This search targets a minimum direct gap of 0.63 eV, within 0.01 eV, for BaSrPdO3 (Imm2), varying the pressure. All runs use WC in SIESTA 5.4.2. The crystal structures had been relaxed beforehand with PBEsol. Runs can be performed at 0, 3, 6 and 12 GPa, and at no other setting.

At 0 GPa, the first run yields 0.58 eV. The first run used the extreme setting at one end of the available range, and its value was already too low. Only settings on one side of it could therefore raise the value, and the next run used 6 GPa, which gave 0.66 eV.

From a straight line through the two latest runs, the target lies at about 3.8 GPa. The nearest setting available is 3 GPa. It gives 0.63 eV. The result agrees with the target of 0.63 eV within the tolerance, so no further runs were made.